**Looking among crystals that contain gold for a given longitudinal speed of sound**

I look among 9 crystals that contain gold for one with a longitudinal speed of sound of 2.93 km/s, to within 0.04 km/s. Each candidate is calculated in turn with PET-OMAD-S in UPET.

The mean nearest-neighbour distance of every candidate is known from earlier calculations. I list them here.

```
candidate,mean nearest-neighbour distance (Å)
Mg2AgAu (P4/mmm),2.83
Cs2AuPBr6 (P4/mmm),2.81
AgAuSn (I4/mmm),2.78
GaAuBi2 (P4/mmm),3.16
InAuP2 (R3m),2.43
In2Au2Te3S (C2),2.55
Cu4Au3 (Imm2),2.58
Sr3Ca3ZnAu2Hg (Amm2),3.14
CuAu3Sn2 (Immm),2.72
```

For crystals that contain gold, earlier results suggest that the longitudinal speed of sound is mostly lower where the mean nearest-neighbour distance is larger. I pick candidates on that basis.

1. First candidate: InAuP2. Its longitudinal speed of sound comes out as 3.76 km/s.
2. Above target, so I go to Mg2AgAu, with a larger mean nearest-neighbour distance of 2.83 Å, and get 3.73 km/s.
3. Since the value is too high, I pick GaAuBi2, whose mean nearest-neighbour distance is larger at 3.16 Å. Result: 2.62 km/s.
4. A straight line through the last two results puts the target at a mean nearest-neighbour distance of about 3.07 Å. Of the candidates left, Sr3Ca3ZnAu2Hg is nearest (3.14 Å), and it gives 2.96 km/s.

This is the crystal sought. Search finished after four runs.